A target formation energy sought within crystals that contain tin

The question addressed here is which of 16 crystals that contain tin reaches a formation energy of -0.26 eV/atom, with a tolerance of 0.06 eV/atom. It is answered by calculating the formation energy with PET-OMat-S in UPET, candidate by candidate.

For each candidate, the mean nearest-neighbour distance is available from earlier work and appears in the table below.

| candidate | mean nearest-neighbour distance (Å) |
|---|---|
| GeSn2 (I-4m2) | 2.737 |
| Ni3Ag3Sn2 (P-4m2) | 2.701 |
| InCu4Sn2Sb (I4/mmm) | 2.705 |
| TaSnPbC (P3m1) | 2.328 |
| SrCdSn2P4 (I-4) | 2.604 |
| CoRu2Sn (Heusler) | 2.676 |
| Ni3Sn2Bi2 (Cm) | 2.654 |
| Si4Ge2Sn3C5 (Cm) | 2.053 |
| Cs4SnPb3I12 (Pm) | 3.353 |
| Ge3Sn (Pmn2_1) | 2.539 |
| In2Au9Sn (P-3m1) | 2.976 |
| BaFeSnTe4 (I-4) | 2.816 |
| ScGeSnSb3Te8 (Pm) | 2.921 |
| Al2AgPdSn2 (P-6m2) | 2.728 |
| Cs2Sn2Br3Cl3 (P-4m2) | 3.099 |
| CuAuPd2Sn2 (P-3m1) | 2.753 |

Previous results for crystals that contain tin suggest that the formation energy is mostly lower when the mean nearest-neighbour distance is larger, and the candidates are chosen accordingly.

The initial calculation, for Ni3Ag3Sn2, returns 0.00 eV/atom. Too high, so BaFeSnTe4 is tried next, with a larger mean nearest-neighbour distance of 2.816 Å. Its result is -0.45 eV/atom. The straight line defined by the last two results meets the target at a mean nearest-neighbour distance of approximately 2.767 Å. The next calculation is therefore for CuAuPd2Sn2, whose mean nearest-neighbour distance of 2.753 Å is the closest available, and it gives -0.26 eV/atom. This is close enough to the target of -0.26 eV/atom, and the search concludes with this crystal after three runs.